At which biaxial strain in the (0001) plane does the volume per atom of Ni3Sb (P6_3/mmc) reach 12.627 Å³, within 0.010 Å³? Calculations with PBEsol in the unnamed code answer this. Calculations can be done at 0, +0.5, +1 and +1.5 % and at no other setting.

The first run, at 0 %, gives 12.431 Å³. It is known that stretching a crystal usually gives it more volume. With the current value too low, the search continues at +1 %, which yields 12.560 Å³. A straight line through the two latest results crosses the target near +1.52 %. The closest available setting is +1.5 %, and it yields 12.625 Å³. The result lies close enough to 12.627 Å³, so the search stops after three runs.